# Choosing the biaxial strain in the (100) plane for a set volume per atom in NiPdSi2 (P2_1)

At which biaxial strain in the (100) plane does the volume per atom of NiPdSi2 (P2_1) reach 13.116 Å³, within 0.020 Å³? Calculations with r2SCAN in VASP answer this. Runs are possible only at 0, +1.5, +3 and +4.5 %.

At 0 %, the first calculation gives 12.715 Å³.
So far the value is too low. It is known that stretching a crystal usually gives it more volume. This points to +1.5 % as the next setting. The result is 12.870 Å³.
Joined by a straight line, the last two runs reach the target at about +3.9 %. So the next run is at +4.5 %, the nearest setting available. It gives 13.114 Å³.
This is within the tolerance of the target. The search ends with three runs in total.

The table lists each run described above, in order.

| strain (%) | volume per atom (Å³) |
|---|---|
| 0 | 12.715 |
| 1.5 | 12.870 |
| 4.5 | 13.114 |